The target is a band gap of 3.164 eV for MgTe (wurtzite). A deviation of up to 0.010 eV is acceptable. We change the thickness of a film with (10-10) faces and calculate with HSE06@PBE in GPAW 26.7.0. All structures had been relaxed in advance. That relaxation used PBE, a different method. Keep in mind that only a few settings are available. They are 4, 8, 12 and 16 Å.

At 4 Å, the first calculation yields 3.599 eV. The first run sat at one end of the range of settings, and its result came out too high. That leaves settings on one side only. The next run, at 8 Å, gives 3.241 eV.

We are getting closer. To reach the target, we go further, to 16 Å. This yields 3.160 eV. We have hit the target within the tolerance. The search is over.